The volume per atom of Ge (Cmcm) is to be brought to 22.656 Å³, with a tolerance of 0.100 Å³, by varying the share of Ge replaced by Si. All values are obtained from Tersoff calculations in LAMMPS 22 Jul 2025. The settings at which a calculation may be performed are restricted to 0, 25, 50, 87.5 and 100 %.

A first run is made at 50 %, and a value of 21.274 Å³ is obtained. As the result lies too low and one run gives no direction, a second calculation is carried out at 25 %. It yields 21.939 Å³.

The target has been approached but not reached. Continuing in the same direction, 0 % is chosen, and 22.627 Å³ is obtained. The target of 22.656 Å³ is thus met within the tolerance, and the search is complete after three runs.